Formation energy among crystals that contain germanium

The question: which of 11 crystals that contain germanium has a formation energy of −0.79 eV/atom, within 0.09 eV/atom? The formation energy is calculated with MACE-MPA-0 in MACE, for one candidate at a time. Earlier calculations give the volume per atom of each candidate. They are listed below.

| candidate | volume per atom (Å³) |
|---|---|
| Mg2HfGeO6 (R3) | 10.9 |
| PbGeO3 (cubic perovskite) | 12.0 |
| CaGeSnPb5O2 (Amm2) | 25.4 |
| Ru4SiGe (Pmn2_1) | 13.6 |
| LaCd2Ge2 (P-3m1) | 25.6 |
| Co3PdSi3Ge (R3) | 11.9 |
| SiGe2Sn (R3m) | 25.3 |
| Pt2Ir2Si3Ge (Pm) | 15.2 |
| ZrNbGeO6 (P3m1) | 11.7 |
| SrGeN2 (P4/nmm) | 14.3 |
| ZrTi3Si3Ge (Pm) | 15.9 |

Earlier results for crystals that contain germanium show a pattern. Those with a larger volume per atom mostly have a higher formation energy. This guides our choice.

Start with Mg2HfGeO6. The calculated formation energy is −2.77 eV/atom.

The value falls short. We choose CaGeSnPb5O2 next, since its volume per atom, 25.4 Å³, is larger. It gives −0.58 eV/atom.

Drawing a straight line through the last two results suggests a volume per atom of about 24.0 Å³. Next is SiGe2Sn, which comes nearest with 25.3 Å³. It returns 0.08 eV/atom.

So SiGe2Sn moved us away from the target. The rule of thumb fails here, and the volume per atom is not the whole story. The search goes on. A smaller volume per atom should bring the value down. So we try ZrTi3Si3Ge, at 15.9 Å³. The result is −0.74 eV/atom.

So this crystal is the one sought. We stop here.